The aim here is to find the biaxial strain in the (100) plane at which SiGe (Pmma) has a density of 3.99 g/cm³, within 0.01 g/cm³, using Tersoff calculations in LAMMPS. Calculations can be carried out only at -3, -2, -1 and 0 %, so any answer is restricted to these settings.

A first calculation at 0 % returns 3.93 g/cm³. Because stretching a crystal usually lowers its density and the current value is too low, the workflow selects -2 % as the next setting. It returns 4.05 g/cm³. A straight line through the last two runs reaches the target at about -1.0 %. The nearest available setting is -1 %, which gives 3.99 g/cm³. That is within the tolerance of the target value, and no further runs are needed.